**Search over strain along [100] under uniaxial stress for a given minimum direct gap of Ge2TeS (Cm)**

The aim of this series of runs is to find the strain along [100] under uniaxial stress at which the minimum direct gap of Ge2TeS (Cm) reaches 0.72 eV, within 0.01 eV. Each run is a PBE calculation in GPAW. Calculations in this data set can be run only at -2.4, -1.2, 0, +1.2 and +2.4 %, and no intermediate settings are available.

At 0 %, the starting point, the calculation yields 0.70 eV. Being too low, this first value calls for a second run to find the direction. At +2.4 % the result is 0.75 eV.

Drawing a straight line through the two most recent results puts the target at about +1.0 %. The closest setting that can be used is +1.2 %, which gives 0.72 eV. This meets the target of 0.72 eV within the tolerance, and the search stopped after three runs in total.

Each run mentioned in this section appears in the table below, arranged in the order of execution.

| strain (%) | minimum direct gap (eV) |
|---|---|
| 0 | 0.70 |
| 2.4 | 0.75 |
| 1.2 | 0.72 |